**Search among films with (10-10) faces that contain phosphorus for a target surface energy**

Which of 12 films with (10-10) faces that contain phosphorus has a surface energy of 0.7 J/m², within 0.1 J/m²? The surface energy is calculated with PET-OMat-S in UPET, one candidate at a time. Each candidate's mean nearest-neighbour distance, known from earlier calculations, is given in the following table.

```
candidate             crystal structure    film  mean nearest-neighbour distance (Å)
K3P(10-10)                     P6_3/mmc   9.9 Å                                 3.13
VP(10-10)                     NiAs type  10.9 Å                                 2.35
NiMoP2(10-10)                  P6_3/mmc   8.7 Å                                 2.31
Ni2P(10-10)                       P-62m  15.1 Å                                 2.23
Al3Ga3Sb3As2P(10-10)               P31m  18.8 Å                                 2.50
Ga5InAs3P3(10-10)                  P31m  12.0 Å                                 2.41
Ni3Mo2P(10-10)                 P6_3/mmc   4.1 Å                                 2.33
GaP(10-10)                     wurtzite  16.6 Å                                 2.36
Al3In3SbAs3P2(10-10)               P31m   6.2 Å                                 2.46
AlP(10-10)                    NiAs type   9.3 Å                                 2.49
Na3P(10-10)                    P6_3/mmc  12.8 Å                                 2.77
RuMoP(10-10)                      P-62m   5.2 Å                                 2.38
```

Earlier results for films with (10-10) faces that contain phosphorus show that those with a larger mean nearest-neighbour distance mostly have a lower surface energy, and this guides the choice. First, K3P(10-10) is calculated, giving 0.3 J/m². Since the result is too low, Na3P(10-10) is chosen for its smaller mean nearest-neighbour distance (2.77 Å). It gives 0.7 J/m². Here the result falls within the tolerance, identifying this crystal as the one looked for.